This search goes through 12 films with (010) faces looking for an electron affinity of 2.9 eV within 0.1 eV. The electron affinity of each candidate comes from a separate AM05 calculation in SIESTA 5.4.2. We started from structures that had been relaxed with PBEsol.

Earlier calculations give the band gap of all candidates, collected in the following table.

\begin{tabular}{lrrr}
\hline
candidate & crystal structure & film & band gap (eV) \\
\hline
HfSnS4(010) & Pc & 12.6 Å & 0.653 \\
YTaO4(010) & P2/c & 10.8 Å & 4.074 \\
TiPdSi2(010) & Pmc2\_1 & 4.8 Å & 0.187 \\
CdHg2Te3(010) & Imm2 & 6.9 Å & 1.393 \\
MgSiN2(010) & Pna2\_1 & 12.9 Å & 3.152 \\
Ba2TaBiO6(010) & C2/m & 12.1 Å & 2.710 \\
SiGeAs2O(010) & Cc & 6.3 Å & 0.934 \\
In3SbP2(010) & Imm2 & 12.9 Å & 0.621 \\
GaInS3(010) & Cc & 10.0 Å & 0.606 \\
VTlO3(010) & Pbcm & 5.5 Å & 3.102 \\
SrCaCd4Sb4(010) & C2/m & 4.7 Å & 1.480 \\
AlGaIn3P5(010) & Cm & 6.0 Å & 0.560 \\
\hline
\end{tabular}

For films with (010) faces, earlier calculations suggest that as band gap rises, electron affinity tends to fall. The choice of the next candidate follows this trend.

For CdHg2Te3(010), the first candidate, we get 3.6 eV. That is too high, so we move to a crystal with a larger band gap: Ba2TaBiO6(010), at 2.710 eV. It gives 2.1 eV. The result is below the target. Next is SrCaCd4Sb4(010), whose band gap is smaller at 1.480 eV, and it comes out at 2.9 eV. This crystal meets the target within the tolerance. The search took three runs in total.